## The maximum gap near the Fermi level of point defects in crystals that contain gallium and the search for a target value

We search 12 point defects in crystals that contain gallium for a maximum gap near the Fermi level of 0.696 eV, within 0.060 eV, and calculate the maximum gap near the Fermi level for one candidate at a time with PBEsol in VASP. Earlier calculations give the distance to the site's neighbours of each candidate, as listed below.

| candidate | crystal structure | defect | mean distance to neighbours (Å) |
|---|---|---|---|
| Al2GaP3 | P3m1 | Si-doped, cell of 24 atoms | 2.289 |
| Ga2InSb2As | I-4m2 | Hf-doped, cell of 30 atoms | 2.754 |
| Sr2GaSbO6 | P4/mbm | Si-doped, cell of 40 atoms | 1.849 |
| Ga3InP4 | P-43m | Zn-doped, cell of 32 atoms | 2.355 |
| GaAs | I-4m2 | Cd-doped, −3% biaxial strain in the (001) plane, cell of 32 atoms | 2.544 |
| ScZnGaO4 | R3m | N-doped, cell of 28 atoms | 2.115 |
| Ga4Te2SeS | – | 25% Ge, sheet | 2.600 |
| Al3Ga4SbAs6 | I-4m2 | 8.33% C | 2.023 |
| Ga3InO6 | R3 | Mg-doped, cell of 40 atoms | 2.094 |
| AlGa7As5P3 | Pm | 7.14% Si | 2.400 |
| AlGaCu2O4 | P-3m1 | Si-doped, cell of 32 atoms | 1.824 |
| Al2GaSb3 | P3m1 | Si-doped, cell of 24 atoms | 2.443 |

The choice follows a trend from earlier results. In point defects in crystals that contain gallium, the maximum gap near the Fermi level is mostly smaller when the distance to the site's neighbours is larger. We start with Mg-doped Ga3InO6, whose maximum gap near the Fermi level comes out at 2.274 eV. With the result above the target, we turn to a larger distance to the site's neighbours. The candidate Ga4Te2SeS with 25% Ge has a distance to the site's neighbours of 2.600 Å and gives 0.321 eV. From a linear estimate based on the last two results, we expect the target near a distance to the site's neighbours of 2.503 Å. The nearest remaining candidate is Cd-doped GaAs, at 2.544 Å, which yields 0.411 eV. We fit a straight line to the last two results and obtain a distance to the site's neighbours of about 2.367 Å for the target. The closest remaining candidate, Zn-doped Ga3InP4 with 2.355 Å, gives 1.187 eV. Drawing a straight line through the last two points, we find the target at a distance to the site's neighbours of roughly 2.475 Å. We choose Si-doped Al2GaSb3, whose distance to the site's neighbours of 2.443 Å lies closest, and obtain 0.604 eV. A linear estimate from the last two results points to a distance to the site's neighbours of about 2.429 Å. AlGa7As5P3 with 7.14% Si comes closest among those left, with 2.400 Å, and gives 0.728 eV. The search stops here, after six runs, because this crystal meets the target closely enough.